**Tuning the volume per atom of Co3Ni2Si10 (Immm) through the share of Co replaced by Ru**

At which share of Co replaced by Ru does the volume per atom of Co3Ni2Si10 (Immm) come to 12.91 Å³, within 0.07 Å³? This question is answered here with PBE calculations in VASP. Only the settings 0, 33.3, 66.7 and 100 % were available for the runs.

The search begins at 33.3 %, where the result is 13.45 Å³. As the value so far is too high and one run gives no direction, a second calculation at 0 % was carried out, with the result 12.94 Å³. Since this result lies within the tolerance, the search was complete after two runs.